Calculations with WC in SIESTA 5.4.2 are used to determine the biaxial strain in the (0001) plane at which ScIn3O6 (R3) attains a volume per atom of 12.470 Å³, to within 0.030 Å³. The search is confined to the settings -1.5, 0, +1.5 and +3 %, since these are the only ones at which a run can be made.

At 0 %, the starting point, the result is 12.666 Å³.

It is known that stretching a crystal usually gives it more volume. With the current value too high, this fixes the side on which the search must continue, and the run with -1.5 % returned 12.486 Å³.

This meets the target 12.470 Å³ within the tolerance, which concludes the search after two runs.